Which thickness of a film with (10-10) faces brings the band gap of ZnS (P6_3mc) to 3.29 eV, within 0.02 eV? Calculations with HSE06@PBE, done in GPAW 26.7.0, settle this. The structures used here come from a relaxation with PBE. That step came first. The choice of setting is limited to 6.7, 10, 13.3 and 16.7 Å.

Start at 13.3 Å. The run gives 2.98 eV. The value is too low. One run does not show the direction. A second run at 10 Å gives 3.04 eV. Not far enough yet. Going further, to 6.7 Å, gives 3.28 eV. This is close enough. The search stops.